Which share of Sn replaced by Ge puts the formation energy of LiSnNO (Pca2_1) at -1.0451 eV/atom, allowing 0.0100 eV/atom either way? Runs with MACE-MPA-0 in MACE provide the answer. The calculations could be run only at 0, 25, 50, 75 and 100 %.

The first run, at 50 %, gives -1.1218 eV/atom. The value is too low. One run cannot tell us the direction, so we try 75 % next. The result is -1.1924 eV/atom. A straight line through the last two runs reaches the target at about 23 %. The nearest available setting is 25 %, which gives -1.0517 eV/atom. That is within the tolerance, so the search ends here.